# How to find the share of In replaced by Ga that gives In2S3 (R-3c) a wanted volume per atom

Using PET-OMat-S in UPET 0.3.1, we calculate the volume per atom of In2S3 (R-3c) at several settings of the share of In replaced by Ga, looking for the one that gives 20.9 Å³ within 0.2 Å³. Runs are available at 0, 25, 50, 75 and 100 % and at no other settings.

To begin, we try 75 %. The result is 19.8 Å³. The value is below the target, but a single run does not show the direction. A second run at 50 % gives 20.8 Å³. This lies within the tolerance, so we are done.